Using LDA in VASP, we searched for the pressure that brings the density of Sc2AlGaO6 (P-6m2) to 4.74 g/cm³, with a tolerance of 0.01 g/cm³. The calculations could only be carried out at 0, 4, 8, 12 and 16 GPa, so the answer has to be read from these settings.

The first run, at 0 GPa, gave 4.51 g/cm³. Since pressure raises the density, and the value found so far was too low, the search shifted to 4 GPa, where the result was 4.59 g/cm³.

The last two runs, joined by a straight line, point to about 11.5 GPa. At 12 GPa, the nearest setting we could use, the calculation gave 4.74 g/cm³. This lies within the tolerance, so the search ended here after three runs.

The table below lists all runs described so far, in the order in which they were made.

```
pressure (GPa)  density (g/cm³)
0                          4.51
4                          4.59
12                         4.74
```